My aim was to find the pressure for which the mean nearest-neighbour distance of CoNiPt2Si4 (Pm) comes to 2.319 Å with an accuracy of 0.001 Å. I did this with r2SCAN in VASP 6.6.1. I could only run the calculations at 0, 1.5, 3 and 6 GPa.

At 3 GPa, where I began, the value came out as 2.309 Å. The value so far was too low. Since pressure usually brings the atoms closer together, I moved to 0 GPa, which gave 2.319 Å. That is close enough to the target of 2.319 Å, and the search ended after two runs.